### Finding the biaxial strain in the (010) plane that gives Mg3Te2Se (Imm2) a chosen density

We want the biaxial strain in the (010) plane that brings the density of Mg3Te2Se (Imm2) to 3.659 g/cm³. A deviation of up to 0.004 g/cm³ is accepted. The runs use PBEsol, in VASP 6.6.1. The available settings are 0, +0.75, +1.5 and +2.25 %. No others can be run.

Run one, at +2.25 %, returns 3.572 g/cm³. The result so far is too low. Physics gives a guide here: stretching a crystal usually lowers its density. Following it, we choose +0.75 % and obtain 3.632 g/cm³. From the last two runs, a linear estimate gives roughly +0.08 %. The closest setting we can use is 0 %. There the value is 3.660 g/cm³. That is close enough to 3.659 g/cm³. The search stops after three runs.